At what biaxial strain in the (001) plane does the volume per atom of SnPbTeSe (P4/mmm) come to 33.9 Å³, to within 0.1 Å³? I looked for it with PET-OMat-S, run in UPET. At the moment the only settings I can compute are 0, +1.2, +2.4 and +3.6 %.

At +2.4 %, the first result is 33.2 Å³. Right now the value is too low. Since stretching a crystal usually gives it more volume, I moved to +3.6 %. The value there is 33.9 Å³. This one is within the tolerance. The search is finished.